Cu (fcc): pressure required for a target density

The aim is the pressure that brings the density of Cu (fcc) to 9.959 g/cm³, within 0.030 g/cm³. Calculations with PET-OMAD-S in UPET answer this. Computations were restricted to 0, 3, 6, 9 and 12 GPa.

A first run at 0 GPa gives 9.323 g/cm³. The value so far is too low. Since pressure raises the density, the next setting is 3 GPa, which gives 9.502 g/cm³. A linear estimate from the last two runs puts the target at about 10.7 GPa. The nearest setting available is 12 GPa, which gives 9.964 g/cm³. This meets the target within tolerance, which ends the search.

Below, each run is listed in the order in which it was carried out.

| pressure (GPa) | density (g/cm³) |
|---|---|
| 0 | 9.323 |
| 3 | 9.502 |
| 12 | 9.964 |